For K2GeF6 (P-3m1), the biaxial strain in the (0001) plane that gives a minimum direct gap of 8.392 eV, within 0.010 eV, is sought with HSE06@PBE calculations in GPAW. Structural relaxation used a different method, PBEsol. Only the settings -1.2, 0, +1.2 and +2.4 % are available for runs.

A first calculation at 0 % yields 8.478 eV.

One run cannot tell which way lowers the value. A run at -1.2 % gives 8.542 eV.

A linear estimate from the last two runs puts the target near +1.6 %. The closest setting, +1.2 %, yields 8.397 eV.

This is within tolerance of the target, 8.392 eV, and the search ends after three runs.

The runs above, in sequence:

| strain (%) | minimum direct gap (eV) |
|---|---|
| 0 | 8.478 |
| -1.2 | 8.542 |
| 1.2 | 8.397 |